Task: find which of 9 crystals with the rock-salt structure had a bulk modulus of 179.3 GPa, within 3.0 GPa. The bulk modulus was calculated with MACE-MPA-0 in MACE 0.3.16, one candidate at a time. The table below records the volume per atom of the candidates, taken from earlier calculations.

```
candidate  volume per atom (Å³)
GdS                      22.188
YS                       21.253
LaSb                     35.346
GeO                      13.697
MnS                      16.750
NiS                      13.310
KH                       22.588
LaN                      18.619
ZrS                      17.948
```

Earlier results for crystals with the rock-salt structure showed that those with a larger volume per atom mostly had a lower bulk modulus. This guided the choice of candidates.

1. First candidate: ZrS. Its bulk modulus came out as 136.6 GPa.
2. Too low, so a crystal with a smaller volume per atom was taken next: GeO (volume per atom 13.697 Å³). It gave 181.3 GPa.

The value fell within the tolerance, so the search ended with this crystal.